We look among 11 crystals of two elements for one with an elastic constant C12 of 182 GPa, to within 6 GPa. Each candidate is calculated separately with PBE in VASP.

Previous calculations provide the volume per atom for every candidate:

| candidate | volume per atom (Å³) |
|---|---|
| Ti3Sn (Cu3Au type) | 18.079 |
| Na2O (antifluorite) | 14.589 |
| Si9Sn (I-4) | 21.674 |
| FeIr3 (Cu3Au type) | 14.009 |
| Nb3Pt (Pm-3n) | 17.404 |
| TaCo3 (Cu3Au type) | 11.998 |
| AlRh (CsCl type) | 13.520 |
| YSe (rock salt) | 24.014 |
| SiC (wurtzite) | 10.500 |
| AuBi2 (fluorite) | 29.576 |
| WC (wurtzite) | 12.684 |

For crystals of two elements, previous results indicate that the elastic constant C12 mostly falls as the volume per atom rises: a larger volume per atom tends to mean a lower elastic constant C12. The choice of candidate follows this trend.

Run 1: Na2O, giving 17 GPa.

That is below the target, so the next candidate should have a smaller volume per atom: TaCo3, whose volume per atom is 11.998 Å³. It gives 182 GPa.

This crystal meets the target of 182 GPa within the tolerance, so it is the one we were looking for, found after two runs.